### Volume per atom of Ni4SiGe (Pmn2_1) as a function of share of Ni replaced by Ru

For Ni4SiGe (Pmn2_1), the share of Ni replaced by Ru is varied until the volume per atom is within 0.100 Å³ of 12.407 Å³. All runs use PBEsol in the unnamed code. The permitted settings are 0, 25, 62.5, 75 and 100 %. No other values can be requested.

Starting value: 13.223 Å³ at 100 %.

The search started at an end of the setting range. That run gave a value above the target, so the remaining candidates all lie on one side of it. 75 % is next and gives 12.718 Å³.

The last two runs, joined by a straight line, give an estimate of 60 %. At 62.5 %, the nearest setting available, the result is 12.454 Å³.

This value meets the target within the tolerance, and the search is finished after three runs.